Our goal is a crystal with a formation energy of 0.18 eV/atom, allowing 0.04 eV/atom either way. There are 8 crystals of the WC type that contain phosphorus to choose from, and each calculation, done with PBE in VASP, covers one of them. From earlier calculations we already know the volume per atom of every candidate:

| candidate | volume per atom (Å³) |
|---|---|
| CrP | 12.26 |
| TaP | 15.92 |
| AlP | 16.85 |
| InP | 22.08 |
| NbP | 16.01 |
| MoP | 14.53 |
| GaP | 17.95 |
| WP | 14.66 |

For crystals of the WC type that contain phosphorus, earlier results show the volume per atom and the formation energy mostly rising together, so a larger volume per atom suggests a higher formation energy. That guides our choice.

Starting with AlP, we get -0.14 eV/atom. Being below the target, the result points to a larger volume per atom. For GaP (volume per atom 17.95 Å³), the calculation gave 0.12 eV/atom. Since the result is too low, InP comes next. Its volume per atom of 22.08 Å³ is larger. The calculation gives 0.17 eV/atom. This crystal meets the target, and we have found it after three runs.